For LiTiS2 (P-3m1), we look for the biaxial strain in the (11-20) plane that gives a product of resistivity and mean free path of 14.683 ×10⁻¹⁶ Ω m² (within 0.010 ×10⁻¹⁶ Ω m²). Calculations with r2SCAN in the unnamed code will tell us. Keep in mind that we cannot pick any setting we like. Runs exist for -0.8, 0, +0.8 and +1.6 % and nothing else.

Our starting point is +1.6 %. There the value is 15.112 ×10⁻¹⁶ Ω m².
The first run sat at the edge of the available settings. Its result was too high, so every remaining candidate lies on one side. We try +0.8 % and get 14.913 ×10⁻¹⁶ Ω m².
A linear estimate from the last two runs puts the target near −0.12 %. We take the closest setting we have, 0 %. The result is 14.707 ×10⁻¹⁶ Ω m².
The last step went the right way, but not far enough. So we go further, to −0.8 %. It gives 14.649 ×10⁻¹⁶ Ω m².
So the available settings are not fine enough. The target of 14.683 ×10⁻¹⁶ Ω m² falls between the results for −0.8 % and 0 %, two neighbours, and both miss. The closer result is for 0 %: 14.707 ×10⁻¹⁶ Ω m². A linear estimate places the target at about −0.33 %.